Locating the share of Co replaced by Rh at which Al2CoRu (P4/mmm) attains a target mean nearest-neighbour distance

Objective: the share of Co replaced by Rh at which Al2CoRu (P4/mmm) has a mean nearest-neighbour distance of 2.563 Å, to within 0.003 Å. Method: AM05 as implemented in VASP 6.6.1. Calculations are available only at the following settings: 0, 33.3, 66.7 and 100 %.

An initial run at 66.7 % gives 2.539 Å.

The result is below the target. A single run does not indicate the direction, so 33.3 % is tested next, giving 2.514 Å.

A straight line through the last two runs reaches the target at about 99 %. The nearest available setting, 100 %, gives 2.564 Å.

As this is within tolerance of the target value, no further runs are needed.